## Finding the biaxial strain in the (110) plane that gives BaZrO3 (cubic perovskite) a target maximum zone-centre phonon frequency without LO shift

We look for the biaxial strain in the (110) plane that brings the maximum zone-centre phonon frequency without LO shift of BaZrO3 (cubic perovskite) to 513.21 cm⁻¹, allowing a deviation of 6.00 cm⁻¹. Each run uses PBEsol in Quantum ESPRESSO. Keep in mind that the crystal can be computed at -1, 0, +1 and +2 % only.

Starting at 0 %, we obtain 498.91 cm⁻¹.

This is too low, and a single run does not show which way to go, so a second run is made at +1 %. It gives 493.73 cm⁻¹.

The direction was wrong, so we go to the other side and run at -1 %. The result is 530.78 cm⁻¹.

The search ends without a match. The results for -1 % and 0 %, which sit next to each other among the available settings, lie on either side of 513.21 cm⁻¹, and neither is within the tolerance. The best of them is 0 % with 498.91 cm⁻¹. A straight line between them meets the target near -0.4 %.